# Looking through crystals of space group Pmc2_1 for a given minimum direct gap

Among 15 crystals of space group Pmc2_1, we want the one that reaches a minimum direct gap of 1.059 eV, within 0.100 eV. We compute the minimum direct gap with LDA in CP2K 2026.2, one crystal after another.

Earlier calculations already give the volume per atom of each candidate, so we list them here.

| candidate | volume per atom (Å³) |
|---|---|
| Si3Ge | 20.047 |
| Sb2PI2Cl | 28.914 |
| ScGaN2 | 12.405 |
| ScInN2 | 14.467 |
| GaAlN2 | 10.685 |
| GaAlAs2 | 22.266 |
| GaInN2 | 13.117 |
| Sb2AsI2Cl | 29.845 |
| ZnCdSe2 | 24.529 |
| YGaN2 | 13.905 |
| MgZnO2 | 11.643 |
| Ge2SeS | 20.320 |
| MgZnSe2 | 23.831 |
| AlBN2 | 7.833 |
| InAlN2 | 12.490 |

Among crystals of space group Pmc2_1, a larger volume per atom mostly goes with a smaller minimum direct gap, judging by earlier results. That guides our choice here. We start with Sb2PI2Cl, and its minimum direct gap comes out at 0.632 eV. That is too low, so we pick a crystal with a smaller volume per atom: ZnCdSe2, at 24.529 Å³, which gives 0.703 eV. The result is below the target, so we go for a smaller volume per atom. With GaAlAs2, at 22.266 Å³, we get 1.022 eV. Here we find it: this is the crystal we are after.